## Searching crystals of two elements for a wanted minimum optical phonon frequency

The task was to find a crystal with a minimum optical phonon frequency of 27.62 cm⁻¹, within 6.00 cm⁻¹, among 9 crystals of two elements. Calculations used MACE-MPA-0+D3(BJ) in MACE 0.3.16, one crystal after another.

We already had the mean atomic mass of all candidates. Here it is.

```
candidate  structure  mean atomic mass (u)
InTe        P6_3/mmc                 121.2
Sc2S3           C2/m                  37.2
Al4C3           R-3m                  20.6
InSe        P6_3/mmc                  96.9
InS         P6_3/mmc                  73.4
ZrS3          P2_1/m                  46.9
BN          wurtzite                  12.4
InTe             R3m                 121.2
SnSe2      CdI2 type                  92.2
```

For crystals of two elements, earlier data linked mean atomic mass and minimum optical phonon frequency. A higher mean atomic mass mostly came with a lower minimum optical phonon frequency. That guided which candidate we tried.

The first candidate was Al4C3. Its minimum optical phonon frequency came out as 162.72 cm⁻¹.

The result was above the target. We chose ZrS3, whose mean atomic mass was higher at 46.9 u. It gave 63.24 cm⁻¹.

This was too high. We picked InS, with a higher mean atomic mass of 73.4 u. The result was 27.04 cm⁻¹.

This crystal met the target of 27.62 cm⁻¹. The search ended.